Screening crystals of space group Pmm2 for a given minimum optical phonon frequency

Which of 9 crystals of space group Pmm2 has a minimum optical phonon frequency of 338 cm⁻¹, within 6 cm⁻¹? We answer this by calculating the minimum optical phonon frequency of one candidate after another with PBEsol in Quantum ESPRESSO 7.5.

Earlier calculations give the bulk modulus for every candidate, as listed in the following table.

```json
[
  {"candidate": "Al6Sb5P", "bulk modulus (GPa)": 57.9},
  {"candidate": "CdHgTeSe", "bulk modulus (GPa)": 46.2},
  {"candidate": "Al2GaBN4", "bulk modulus (GPa)": 227.3},
  {"candidate": "Al2GaBSb4", "bulk modulus (GPa)": 61.8},
  {"candidate": "BAsC2", "bulk modulus (GPa)": 230.1},
  {"candidate": "AlInAsP", "bulk modulus (GPa)": 70.0},
  {"candidate": "Al4As3P", "bulk modulus (GPa)": 75.4},
  {"candidate": "GaInAsP", "bulk modulus (GPa)": 68.0},
  {"candidate": "Ca2ScNbO6", "bulk modulus (GPa)": 109.9}
]
```

The choice of candidates follows a trend from earlier results for crystals of space group Pmm2: a higher bulk modulus mostly comes with a higher minimum optical phonon frequency.

As the first candidate, Al6Sb5P has a minimum optical phonon frequency of 49 cm⁻¹. Being below the target, the result calls for a higher bulk modulus. The next candidate, BAsC2 at 230.1 GPa, gives 336 cm⁻¹. The search is thus complete after two runs, with this crystal as the result.